Finding the biaxial strain in the (110) plane at which GeSn (zinc blende) reaches a target mean nearest-neighbour distance

Calculations with PBE in ABINIT 10.8.3 are used to find the biaxial strain in the (110) plane at which the mean nearest-neighbour distance of GeSn (zinc blende) equals 2.677 Å to within 0.001 Å. Only the settings -1.5, -1, -0.5 and 0 % were available for the runs.

At 0 %, the first run yields 2.694 Å.

It is known that stretching a crystal usually moves its atoms apart. With the present value too high, the next run therefore uses -1 %, which yields 2.677 Å.

With this value inside the tolerance, the search is complete after two runs.